Screening crystals of three elements by their maximum zone-centre phonon frequency without LO shift

Our goal is a maximum zone-centre phonon frequency without LO shift of 582 cm⁻¹, within 20 cm⁻¹, and the candidates are 12 crystals of three elements. Each is calculated separately with r2SCAN using the unnamed code.

Before the search begins, it helps to recall the volume per atom of each candidate, which earlier calculations have already provided. These values are given in the following table.

| candidate | structure | volume per atom (Å³) |
|---|---|---|
| Zn3CdS4 | P-4m2 | 20.90 |
| TiVC2 | R-3m | 9.47 |
| ScAgSe2 | I-42d | 27.65 |
| SrBi2O6 | P-31m | 16.03 |
| Ir4SiGe3 | R3 | 14.22 |
| NbAlO4 | Pbcn | 10.03 |
| CaLiPb | P-6m2 | 25.80 |
| Nb3Al2W3 | R32 | 16.32 |
| YInN2 | P4/mmm | 13.76 |
| Mg3SeS2 | P3m1 | 23.85 |
| Y2InN3 | P-3m1 | 13.94 |
| MgHfO3 | R-3 | 11.46 |

The choice of candidates is guided by what earlier results show for crystals of three elements, namely that those with a larger volume per atom mostly have a lower maximum zone-centre phonon frequency without LO shift. The search begins with NbAlO4, which yields 857 cm⁻¹. That result is too high, so a crystal with a larger volume per atom comes next: Zn3CdS4, whose volume per atom is 20.90 Å³. It gives 328 cm⁻¹. A straight line through the last two results puts the target at a volume per atom of about 15.68 Å³. Of the candidates left, SrBi2O6 comes nearest, at 16.03 Å³, and it gives 578 cm⁻¹. With that, the search is over, since this crystal matches the target within the tolerance after three runs.